Finding the pressure that gives AlIr (CsCl type) the wanted elastic constant C11

Using VASP with PBEsol, I searched for the pressure at which the elastic constant C11 of AlIr (CsCl type) comes to 365.4 GPa, within 3.0 GPa. The runs are limited to the following settings: 0, 2.5, 5 and 10 GPa.

First run at 0 GPa: 331.6 GPa. First run: an extreme setting, and the value is too low. There is nothing further out in that direction, so the search moves the other way. 5 GPa gives 363.7 GPa. This one is inside the tolerance, and the search ends with two runs.